At what pressure does VMoP2I2 (P-6m2) have a lattice parameter c of 12.26 Å, within 0.01 Å? This is determined by calculation, using rev-vdW-DF2 in VASP. For this study, calculations are possible at 0, 0.5, 1 and 1.5 GPa and at no other setting.

Starting at 0 GPa, the value obtained is 12.38 Å. The value so far is too high. Since pressure usually shortens the lattice parameters, the next setting is 0.5 GPa, on the side this indicates. It gives 12.26 Å. The value falls within tolerance, which concludes the search after two runs.